Of 14 crystals of space group Pm, which reaches a density of 4.72 g/cm³, within 0.20 g/cm³? Calculations with SevenNet-l3i5 in SevenNet answer this, one candidate at a time.

Each candidate is listed with its known mean atomic mass:

```
candidate     mean atomic mass (u)
TaNbO5                        50.6
Fe2Te3S                       87.8
Ta2WCN2                       97.6
Zr4PdPt3Si4                   97.4
GeSn5N8                       55.6
CrFeCoMo3B4                   49.8
Zn2Hg2Se3S                   100.1
Al5GaSb5As                    74.0
Al5GaSb3As3                   66.2
Zn3CdO4                       46.6
Nb3AlGa2N8                    39.8
ScZn2Al2InO8                  33.7
Al3GaPN3                      28.0
Ni6Ir2Si7Ge                   62.9
```

Within crystals of space group Pm, earlier results show mean atomic mass and density mostly rising together, a higher mean atomic mass with a higher density. This guides the search.

The search starts with GeSn5N8, which gives 5.59 g/cm³. This is too high, so the next candidate has a lower mean atomic mass: Zn3CdO4, with 46.6 u. It gives 5.74 g/cm³. Contrary to the rule of thumb, the result for Zn3CdO4 moved away from the target, which shows that mean atomic mass is not all that counts. As the value is too high, a candidate with a lower mean atomic mass is selected, namely Nb3AlGa2N8, with 39.8 u. Its result is 4.67 g/cm³. This is within the tolerance, and the search stops at this crystal after three runs.